### Al2Ga3As5 (I-4m2): finding the biaxial strain in the (001) plane that gives a chosen density

This search looks for the biaxial strain in the (001) plane that brings the density of Al2Ga3As5 (I-4m2) to 4.562 g/cm³, with a tolerance of 0.009 g/cm³, using PET-MAD-S 1.6 calculations run in UPET. The available settings for this search are -2, -1, 0, +1 and +2 %, so the answer has to be taken from these alone.

The initial setting is 0 %, and it gives 4.632 g/cm³.

With the value too high, the choice of the next setting follows from the fact that stretching a crystal usually lowers its density. Accordingly, +2 % is tried next, and it yields 4.537 g/cm³.

The target lies between the results at 0 % and +2 %, so the next run is at +1 %, between them. It gives 4.583 g/cm³.

No available setting meets the tolerance. The neighbouring settings +1 % and +2 % give results on either side of the target of 4.562 g/cm³, but neither is close enough. The closer of the two is +1 %, at 4.583 g/cm³. A straight line between the two results reaches the target at about +1.5 %.

For reference, every run from the preceding steps is collected here in chronological order.

| strain (%) | density (g/cm³) |
|---|---|
| 0 | 4.632 |
| 2 | 4.537 |
| 1 | 4.583 |